The study seeks the pressure at which AlN (wurtzite) has a band gap of 5.98 eV, within 0.01 eV. We run G0W0@PBEsol in VASP to find it. A relaxation with PBEsol precedes these calculations and fixes the structures. Runs are available at 0, 1.5, 3, 4.5 and 6 GPa and at no other setting.

The first run, at 0 GPa, gives 5.76 eV. Because the first run sits at an extreme setting and falls short of the target, every remaining candidate lies on one side of it. The next run uses 3 GPa and yields 5.91 eV.

A straight line through the last two runs reaches the target at about 4.4 GPa. The nearest available setting, 4.5 GPa, gives 5.98 eV. This is within the tolerance, so the search ends.